Which of 13 crystals of space group P6_3/mmc has a mean nearest-neighbour distance of 2.50 Å, to within 0.03 Å? To answer this, the mean nearest-neighbour distance is calculated for individual candidates in turn, using SevenNet-l3i5 in SevenNet 0.13.0. The table below lists the known mean atomic mass for each candidate.

```
candidate	mean atomic mass (u)
Zr4AlN3	54.2
SrMnO3	38.1
NaLiTe2	71.3
Rh3W	123.1
NiPtSi	94.0
AlAuO2	64.0
Fe2Re	99.3
HfRe2	183.6
InAu2	169.6
Ni2Ge	63.3
InCuO2	52.6
MnSbO3	44.9
Zr3Al3C5	37.7
```

The selection relies on a trend seen in earlier results for crystals of space group P6_3/mmc: those with a higher mean atomic mass mostly have a larger mean nearest-neighbour distance.

The initial candidate is HfRe2, which gives 2.76 Å. With the result too high, a candidate with a lower mean atomic mass is selected, namely Rh3W at 123.1 u. It yields 2.71 Å. To lower the result, the next crystal has a lower mean atomic mass: NiPtSi, at 94.0 u. Its calculation gives 2.40 Å. Drawing a straight line through the two most recent results gives a mean atomic mass of roughly 103.4 u. Among those left, Fe2Re (99.3 u) is nearest and yields 2.43 Å. The search is closed without a match. Based on the results obtained and the rule used to guide the search, the desired crystal should have a mean atomic mass between 99.3 u and 123.1 u, but none of the remaining candidates falls in that range. The closest result was that of Fe2Re, at 2.43 Å.